The question for this entry: at which pressure does the volume per atom of RbPbI2Br (P4/mmm) reach 43.6 Å³, within 0.3 Å³? We answer it with PBEsol calculations in GPAW. Runs are possible only at 0, 1, 2, 3 and 4 GPa.

A first calculation at 0 GPa yields 45.8 Å³. Our last value was too high, and since pressure lowers the volume per atom, we know where to look next. The run at 2 GPa gives 41.9 Å³.

Fitting a straight line to the last two runs gives an estimate of about 1.1 GPa. We take 1 GPa, as close as we can get, and obtain 43.6 Å³. This is close enough to the target of 43.6 Å³, and the search stops after three runs.